The question here is which share of S replaced by As gives Cu2WS4 (sheet) a gap between filled and empty levels of 2.25 eV, to within 0.10 eV. Calculations with HSE03, run in VASP, are used to answer it. The geometries come from a prior relaxation with r2SCAN, a method other than the one used for the properties. Calculations are available only at the following settings: 0, 6.25, 12.5 and 25 %.

A first calculation at 25 % returns 0.00 eV. The starting setting was the most extreme one available, and the value it produced was too low. It follows that the answer must lie among the settings on one side only. The next step therefore takes 6.25 %, with the result 0.80 eV. Since the last step fell short, the search continues in the same direction to 0 %, which gives 2.27 eV. The deviation from the target is now within the tolerance. The search therefore ends after three runs.